Which of 11 crystals that contain barium has a longitudinal speed of sound of 2.28 km/s, within 0.10 km/s? We answer this by calculating the longitudinal speed of sound of one candidate after another with r2SCAN in the unnamed code. The volume per atom of each candidate is known from earlier calculations and is listed below.

| candidate | volume per atom (Å³) |
|---|---|
| BaCu2S2 (I4/mmm) | 19.112 |
| Ba2SrCaLi4Bi4 (C2/m) | 30.432 |
| Ba2SrF6 (P-3m1) | 18.599 |
| BaHfS3 (cubic perovskite) | 24.908 |
| BaNa4SrCd2Sb4 (Pm) | 30.513 |
| Ba2ZrTaO6 (Fm-3m) | 14.281 |
| BaMg2Hg3O6 (C2/m) | 16.026 |
| BaBe3O4 (P-62c) | 10.794 |
| BaSrLi2Bi2 (P-3m1) | 31.497 |
| BaCuGe3 (Fmm2) | 21.195 |
| Ba3P (P6_3/mcm) | 59.030 |

Among crystals that contain barium, a larger volume per atom mostly goes with a lower longitudinal speed of sound, according to earlier results. The search uses this trend.

For BaMg2Hg3O6, the first candidate, the longitudinal speed of sound comes out as 3.88 km/s. The value is too high. We therefore turn to BaNa4SrCd2Sb4, whose volume per atom is larger at 30.513 Å³, and obtain 3.31 km/s. Linear estimation from the last two results points to a volume per atom of about 56.691 Å³. We take Ba3P, whose volume per atom of 59.030 Å³ is the closest available, and obtain 2.27 km/s. It is the crystal that was looked for, and the search ends here.